The question in this part is which of 15 crystals of 5 elements has a band gap of 1.116 eV, within 0.100 eV, where the band gap is calculated for one candidate at a time with PBE in GPAW 26.7.0. The formation energy of each candidate is already known from earlier calculations and is listed in the table below.

```
candidate,structure,formation energy (eV/atom)
BaSrHfTiO6,Pmmm,-3.180
HfAg4SnPb2Se8,C2,-0.416
BaSrZrHfO6,I-4,-3.295
Au2As2TeSe2S3,Cm,0.034
YTaNbAlO8,P2,-2.969
Ti2Al2Ni2CuRu,P4mm,-0.499
Y2Sc2AlIn3N8,P2,-0.822
Al3Ga3Bi2Sb3As,Cm,-0.133
GaGeSnSb3Te8,Pm,-0.056
Ge6Sn3Te3Se4S2,Cm,-0.227
KScHfSnO6,Pm,-2.508
Ba3SrTaNbO9,P3m1,-2.926
NbVW2Si4Ge4,Pmma,-0.217
TiSi2GeN4O2,P1,-1.313
ZnCdHg4Te4S2,P3m1,-0.261
```

The choice of candidates was guided by earlier results for crystals of 5 elements, which show that those with a higher formation energy mostly have a smaller band gap. Starting with YTaNbAlO8, the band gap comes out as 3.378 eV. As this is too high, a crystal with a higher formation energy was needed, so Y2Sc2AlIn3N8 (formation energy of −0.822 eV/atom) came next and gave 1.121 eV. Since this result lies within the tolerance, this crystal is the one being looked for, and the search was complete after two runs.